**A target density for Ge3N4 (P31c) and the biaxial strain in the (0001) plane that yields it**

This search concerns Ge3N4 (P31c). We want its density to come to 5.278 g/cm³, within 0.008 g/cm³, by choosing the biaxial strain in the (0001) plane. Each setting is calculated with PET-OMAD-S in UPET. The runs are limited to -2.4, -1.6, -0.8 and 0 %.

The first setting tried is 0 %. It yields 5.222 g/cm³. So far the result is too low. Since stretching a crystal usually lowers its density, we move to -0.8 %. The result is 5.279 g/cm³.

The tolerance is met. The search took two runs in total. Interpolation gives a finer answer. Exactly 5.278 g/cm³ would need about -0.786 %.